Calculations with PBEsol in GPAW with local orbitals, made for one candidate at a time, are to find which of 8 crystals of two elements has a band gap of 5.632 eV, within 0.080 eV. The geometries come from an earlier relaxation with r2SCAN.

The candidates and their known mean atomic masses are as follows.

| candidate | structure | mean atomic mass (u) |
|---|---|---|
| GeO2 | Pbca | 35 |
| SiO2 | Pbca | 20 |
| SnO2 | Pbca | 50 |
| Si3Bi | Im-3m | 73 |
| WO3 | R-3c | 58 |
| Ag3Pt | Cu3Au type | 130 |
| Si7C | I-42m | 26 |
| IrSe2 | C2/m | 117 |

The choice of candidates rests on earlier results for crystals of two elements: in these, a higher mean atomic mass usually comes with a smaller band gap.

The first candidate is Si7C, whose band gap comes out as 0.332 eV. This is too low, so a crystal with a lower mean atomic mass comes next: SiO2, with a mean atomic mass of 20 u. It gives 5.673 eV. The value matches 5.632 eV within the tolerance, so this is the crystal sought.